At what biaxial strain in the (10-10) plane does NaNbS2 (P6_3/mmc) reach a minimum optical phonon frequency of 58.26 cm⁻¹, to within 0.70 cm⁻¹? I run PET-OMAD-S calculations in UPET 0.3.1 to answer that. I can run the calculations at -3, -1.5, 0, +1.5 and +3 % and at no other settings.

The first result, at 0 %, is 51.74 cm⁻¹. That falls short of the target, but one run alone does not show which way to go. At −1.5 % I get 56.34 cm⁻¹. The last step goes the right way but not far enough, so I move on to −3 %. It gives 58.58 cm⁻¹. It falls within the tolerance, which ends the search after three runs. Interpolating between the runs, exactly 58.26 cm⁻¹ would come at about −2.79 %.